We search 12 crystals of space group P31m that contain nitrogen for one with a shear modulus of 101 GPa, within 4 GPa. One candidate at a time is calculated with PBE in the unnamed code. Earlier calculations give the volume per atom of each candidate, as listed below.

```
candidate	volume per atom (Å³)
Zr3HfNb2C3N3	11.96
Al5InN6	11.41
AlIn5N6	15.00
Al5GaN6	10.83
MgZn2Si3N6	10.84
Ga6As3P2N	20.36
Ga6As3PN2	18.74
B6P5N	10.68
GaIn2B3P3N3	13.39
Ga2InB3P3N3	12.68
Al6As3P2N	19.85
Zr3Hf2NbC3N3	12.20
```

Among crystals of space group P31m that contain nitrogen, a larger volume per atom mostly goes with a lower shear modulus, as earlier results show. We use this to choose among the candidates. We start with GaIn2B3P3N3, which gives 85 GPa. Too low. Following the rule of thumb, we pick Zr3HfNb2C3N3, with a smaller volume per atom of 11.96 Å³. The result is 148 GPa. Linear estimate from the last two results: volume per atom about 13.03 Å³. The nearest remaining candidate, Ga2InB3P3N3 at 12.68 Å³, gives 100 GPa. This result is within the tolerance, so this is the crystal being sought.